For FeCoB (Fmmm), the share of Fe replaced by Mn that brings the net spin moment per atom to 0.917 μB within 0.010 μB was sought through calculations with PBE in VASP 6.6.1. The structures used had been relaxed beforehand with PBEsol. Runs are restricted to the settings 0, 25, 50, 75 and 100 %.

The calculation at 50 %, the first of the series, gave 0.797 μB. As the value was too low and the direction of change was not yet known, a second run was made at 100 %. It gave 0.704 μB. Since the last step led away from the target, the setting was changed to 25 %, on the other side, yielding 0.827 μB. The change was in the correct direction but insufficient. A run at 0 %, further along, gave 0.923 μB. At 0 %, the result of 0.923 μB satisfies the target of 0.917 μB, so that four runs sufficed. Interpolation between the runs places exactly 0.917 μB at about 1.6 %.

The table below gives every run in the sequence in which it was carried out.

| share replaced (%) | net moment per atom (μB) |
|---|---|
| 50 | 0.797 |
| 100 | 0.704 |
| 25 | 0.827 |
| 0 | 0.923 |